### Which of the crystals that contain hafnium has the wanted bulk modulus

The task is to find, among 11 crystals that contain hafnium, one whose bulk modulus is 223.83 GPa within 6.00 GPa. The bulk modulus comes from PET-OMAD-S calculations in UPET, run for one candidate at a time.

For each candidate, the formation energy from earlier calculations is as follows.

| candidate | structure | formation energy (eV/atom) |
|---|---|---|
| HfTiSi2Ge2 | F222 | -0.548 |
| HfBe5 | P6/mmm | -0.229 |
| ZrHf3C4 | Pm-3m | -0.989 |
| Hf2Ge | I4/mcm | -0.720 |
| ZrHf3 | Imm2 | -0.001 |
| HfSiGeC | P3m1 | -0.094 |
| Zr3Hf | Cu3Au type | 0.037 |
| ZrHfAlN3 | I4mm | -1.597 |
| Hf2AlRu3 | P-3m1 | -0.769 |
| HfMoC2 | P-3m1 | -0.168 |
| Zr3HfC2N2 | Cm | -1.526 |

Among crystals that contain hafnium, a higher formation energy has mostly gone with a lower bulk modulus in earlier results, so the next candidate is chosen accordingly.

The search begins with HfBe5, which gives 117.85 GPa.

Since the value falls short, a candidate with a lower formation energy comes next. That is ZrHf3C4 (-0.989 eV/atom), which gives 223.01 GPa.

With this result inside the tolerance, the search is complete after two runs.